# Finding the biaxial strain in the (0001) plane that gives Zn2AlInO5 (P6_3/mmc) the wanted density

At which biaxial strain in the (0001) plane does the density of Zn2AlInO5 (P6_3/mmc) reach 5.80 g/cm³, within 0.01 g/cm³? We answered this with calculations using r2SCAN in the unnamed plane-wave code. The available runs are restricted to -1, 0, +1 and +2 %, and intermediate settings were not computed.

Starting at 0 %, we obtain 5.73 g/cm³.
It is known that stretching a crystal usually lowers its density. As the value so far is too low, the search turned to -1 %, where the result was 5.80 g/cm³.
With this the target of 5.80 g/cm³ is met within the tolerance, and the search is complete.